Which of 10 crystals that contain antimony has an effective hole mass of 0.61 mₑ, to within 0.04 mₑ? We calculate the effective hole mass with r2SCAN in VASP 6.6.1, one candidate at a time. We did not relax the structures with the same method: that step had already been done with r2SCAN+D3(BJ).

Earlier calculations have already provided the band gap for all candidates. They are collected in the following table.

```
candidate     structure  band gap (eV)
Sb4Te2SeS3           Pm          0.540
Sb8TeSe5S6           Pm          0.895
BiSbS3               Cm          1.157
Bi2Sb2Te5Se         R3m          0.471
Sb2Te2S              Cm          0.591
Sb4Te3S3         P2_1/m          0.566
BiSbTe2Se          P2/m          0.313
Sb8Te5SeS6           Pm          0.562
Sb4Se3S3         P2_1/m          1.002
Bi2Sb4Te3Se6       C2/m          0.595
```

We let earlier results for crystals that contain antimony guide the choice. In those, a larger band gap mostly came with a larger effective hole mass.

We begin with BiSbTe2Se, for which the calculation gives 0.13 mₑ.

We fall short of the target, so the next candidate is Sb4Te2SeS3, with a larger band gap of 0.540 eV. Its result is 0.62 mₑ.

This value is within the tolerance, so this crystal is the one we wanted.